To identify which of 11 crystals that contain molybdenum has an elastic constant C11 of 539.6 GPa, within 10.0 GPa, candidates are calculated singly with PET-OMAD-S in UPET 0.3.1.

The formation energy of each candidate is known from earlier calculations and is listed below.

| candidate | structure | formation energy (eV/atom) |
|---|---|---|
| TiNbMo2 | Heusler | -0.0837 |
| MoB | I4_1/amd | -0.5574 |
| MoSi2 | I4/mmm | -0.5984 |
| MoGe2 | I4/mmm | -0.2435 |
| Ta2CdMo | Heusler | 0.2678 |
| NbMo4 | R-3m | 0.3494 |
| NbMoCN | P3m1 | -0.6955 |
| LiTa2Mo | Heusler | 0.1844 |
| TaWMoN3 | P-6m2 | -0.7343 |
| W2Mo | I4/mmm | -0.0043 |
| NbVMo2 | F-43m | -0.0843 |

As a guide, earlier data on crystals that contain molybdenum show that the elastic constant C11 is mostly lower for those whose formation energy is higher.

The first candidate is TiNbMo2, with a calculated elastic constant C11 of 260.6 GPa. With the result too low, the search turns to a lower formation energy. TaWMoN3, with -0.7343 eV/atom, gives 534.2 GPa. The search ends here, since this crystal meets the target within the tolerance.